### HBr (Cmc2_1): reaching a target density by varying the biaxial strain in the (001) plane

We vary the biaxial strain in the (001) plane for HBr (Cmc2_1). The goal is a density of 3.18 g/cm³, within 0.01 g/cm³. The calculations use r2SCAN+D3(BJ) in GPAW 26.7.0. Settings in between cannot be run. The allowed settings are -2.4, -1.2, 0, +1.2 and +2.4 %.

The first run is at 0 %. It gives 3.13 g/cm³. So far the result is too low. Since stretching a crystal usually lowers its density, we move to −2.4 %. The result is 3.23 g/cm³. Draw a straight line through the last two results. It meets the target near −1.2 %. The closest setting we can use is −1.2 %, which gives 3.18 g/cm³. The tolerance is met. The search took three runs in total.